### Pressure as a control on the mean nearest-neighbour distance of Hf3Ta2Te2Se8 (P3m1)

The aim is to find the pressure at which Hf3Ta2Te2Se8 (P3m1) attains a mean nearest-neighbour distance of 2.6517 Å, to within 0.0007 Å. Calculations with r2SCAN+D3(BJ) in VASP provide the answer. Runs are available at 0, 0.5, 1, 1.5 and 2 GPa and at no other settings.

A first run at 0 GPa returns 2.6613 Å. The value so far is too high. Since pressure usually brings the atoms closer together, the search moves to 1 GPa, which gives 2.6545 Å. A linear estimate places the target at about 1.41 GPa. Taking the nearest available setting, 1.5 GPa, we obtain 2.6512 Å. This is within the tolerance of the target value, so the search ends.